# Search over pressure for the mean nearest-neighbour distance of ReMoS4 (P-6m2)

At which pressure does the mean nearest-neighbour distance of ReMoS4 (P-6m2) reach 2.388 Å, within 0.001 Å? Calculations with PBE+D3(BJ) in VASP 6.6.1 answer this. Runs are available only at 0, 2, 4 and 6 GPa.

A first calculation at 0 GPa yields 2.399 Å. It is known that pressure usually brings the atoms closer together. The value so far being too high, 4 GPa was chosen next and gave 2.388 Å. This meets the target of 2.388 Å within the tolerance, and the search stops after two runs.